We look for the biaxial strain in its plane at which ReWSe4 (single layer) has a density of states near the Fermi level of 0.384 states/eV per atom. A result within 0.005 states/eV per atom of this counts as a match. All runs use PBEsol in GPAW. The atomic positions and cell shapes come from an earlier relaxation with r2SCAN. The settings available to us are limited to 0, +1.2, +2.4 and +3.6 %, so the search has to stay within these values.

The first run, at 0 %, gives 0.334 states/eV per atom. With +2.4 %, the next run gives 0.399 states/eV per atom. We chose this setting because the first run, made at one end of the range, gave a value that was too low, which leaves only the settings on one side. Since the target is between what we found at 0 % and at +2.4 %, we next run at +1.2 %, which sits between these settings. The result is 0.372 states/eV per atom. The search stops here with no match. A straight line between the results for +1.2 % and +2.4 % reaches 0.384 states/eV per atom at about +1.7 %, but those two neighbouring settings are the nearest we can use, and neither result is within the tolerance. The closer one is +1.2 %, at 0.372 states/eV per atom.